One candidate at a time, r2SCAN calculations in VASP give the effective electron mass of 11 crystals of four elements, with the aim of reaching 0.27 mₑ within 0.04 mₑ. The following table lists the band gap of each candidate, taken from earlier calculations.

```
candidate    structure  band gap (eV)
AlIn3AsP3           Cm           1.39
HfSi2GeO8           Pm           2.57
ZrHfSN2             Cm           1.28
Mg2Zn2CdO5        Imm2           1.65
Mg4AsBr4Cl         P-6           2.52
BeCdGe2As4         I-4           0.63
In2Ag2Te3Se         C2           0.47
Cs2KInI6         Fm-3m           1.72
Hf2Si2SO7           Cm           3.88
Na2MgC2O6          R-3           5.21
ZrIn2PbO6          R32           2.28
```

Earlier results for crystals of four elements show that those with a larger band gap mostly have a larger effective electron mass. This guides the choice of the next candidate.

1. The search starts with Na2MgC2O6, which gives an effective electron mass of 1.22 mₑ.
2. This is too high, so a crystal with a smaller band gap is next: Mg4AsBr4Cl, whose band gap is 2.52 eV. It gives 0.28 mₑ.

This matches the target of 0.27 mₑ, so the search stops with this crystal.